For CdZnS2 (P-4m2), we look for the biaxial strain in the (001) plane at which the density equals 4.43 g/cm³ within 0.01 g/cm³. Each run uses Stillinger-Weber in LAMMPS 22 Jul 2025. The setting must come from the list 0, +0.75, +1.5 and +2.25 %, as these are the only values at which a run is possible.

We start the search at 0 %, which gives 4.53 g/cm³. So far the value is too high. Given that stretching a crystal usually lowers its density, the search turns to +0.75 %, where the calculation yields 4.50 g/cm³. A straight line through the two latest runs meets the target near +2.50 %. The closest setting on offer is +2.25 %. It returns 4.43 g/cm³. The value falls within the tolerance, which concludes the search.